## Search over strain along [100] under uniaxial stress for a target transverse strain in SbO2 (C2/c)

This section describes a search for the strain along [100] under uniaxial stress that brings the transverse strain of SbO2 (C2/c) to 0.50 %, within a tolerance of 0.06 %. All runs used PBEsol in the unnamed plane-wave code. The setting can take only the values -3, -1.5, +1.5 and +3 %, and no other values were available for the calculations.

A first run at -3 % gives 0.62 %. Our value is too high. We know that a crystal that is stretched in one direction usually shrinks across it, so the next setting to try is +1.5 %, and it yields -0.29 %.

With the target between the values at -3 % and +1.5 %, the next setting is -1.5 %, between the two, giving 0.31 %. The target of 0.50 % lies between the results for the neighbouring settings -3 % and -1.5 %, but neither result is within the tolerance. The closest is -3 %, with 0.62 %. A straight line between the two results reaches the target at about -2.4 %.